I look among 10 crystals of space group I4/mcm for one with a Debye temperature of 331.85 K within 20.00 K, calculating each candidate in turn with PBEsol in the unnamed code. For all candidates, the mean atomic mass is known in advance:

```
candidate  mean atomic mass (u)
SrB2C2                       27
Ba3AlO5                      58
SrTiO3                       37
InTlTe2                     144
CoPb2                       158
RuGe2                        82
RbInS2                       66
Na2Zn                        37
Ta2Pt                       186
In2Ir                       141
```

My choice was guided by earlier results for crystals of space group I4/mcm. In these, a higher mean atomic mass mostly comes with a lower Debye temperature. The first candidate is RbInS2, with a Debye temperature of 206.35 K. The result is too low. I move to a lower mean atomic mass and try SrB2C2 (27 u), which gives 731.61 K. A linear estimate from the last two results points to a mean atomic mass near 57 u. The closest remaining candidate is Ba3AlO5, at 58 u, which gives 333.42 K. This is the crystal I was looking for.